Solution: choosing one of the crystals of space group Immm by its formation energy

Question: which of these 9 crystals of space group Immm reaches a formation energy of -2.07 eV/atom, within 0.10 eV/atom? I answer it by calculating candidates one by one with SevenNet-l3i5 in SevenNet 0.13.0. For each candidate I already know the mean nearest-neighbour distance from earlier calculations:

| candidate | mean nearest-neighbour distance (Å) |
|---|---|
| Sc2Al2InN5 | 2.130 |
| HfSiSn2O8 | 1.927 |
| IrRu2 | 2.700 |
| Pd3Pt2 | 2.776 |
| ZrTi4N5 | 2.131 |
| Th2CeO6 | 2.396 |
| Ti2WN3 | 2.115 |
| Hf2GeO6 | 2.137 |
| Cu4Pt | 2.540 |

In earlier results for crystals of space group Immm, the formation energy is mostly higher when the mean nearest-neighbour distance is larger. This tells me which candidate to try.

First I calculate Th2CeO6: -3.75 eV/atom. Since that falls short, I pick IrRu2, with the larger mean nearest-neighbour distance of 2.700 Å. Its result is 0.00 eV/atom. A linear estimate from the last two results gives a mean nearest-neighbour distance of about 2.532 Å. The closest remaining candidate is Cu4Pt (2.540 Å), which yields -0.09 eV/atom. Result of the search: none. With the rule I applied and the values obtained in three runs, the wanted mean nearest-neighbour distance should be between 2.396 Å and 2.540 Å. I checked the untried candidates, and none of them has a mean nearest-neighbour distance in that range. The nearest of the computed results belongs to Th2CeO6, at -3.75 eV/atom.